Search for a specified mean nearest-neighbour distance among crystals that contain cobalt

Which of 9 crystals that contain cobalt has a mean nearest-neighbour distance of 2.0241 Å, to within 0.0200 Å? To answer this, the mean nearest-neighbour distance is calculated for individual candidates in turn, using PET-OMAD-S in UPET. Known values of the mean atomic mass for the candidates are as follows.

```
candidate            mean atomic mass (u)
TaAlCo2 (P4/mmm)                       81
HfCoNi2Si4 (Pm)                        58
MgCo6Si3Ge3 (P-6m2)                    52
CoPdO2 (R-3m)                          49
Zr4In5Co2 (P2/m)                       96
NaCoO2 (R-3m)                          28
CoNi3Si8 (Pm-3m)                       38
Ta2Co3Mo3 (Amm2)                      103
YCo2Ge2 (I4/mmm)                       70
```

Earlier results for crystals that contain cobalt show that those with a higher mean atomic mass mostly have a larger mean nearest-neighbour distance. This guides the choice of the next candidate. The first candidate is YCo2Ge2, whose mean nearest-neighbour distance comes out as 2.4496 Å. With the result too high, a candidate with a lower mean atomic mass is selected, namely NaCoO2 at 28 u. It yields 2.0236 Å. This crystal meets the target of 2.0241 Å within the tolerance and is the one sought.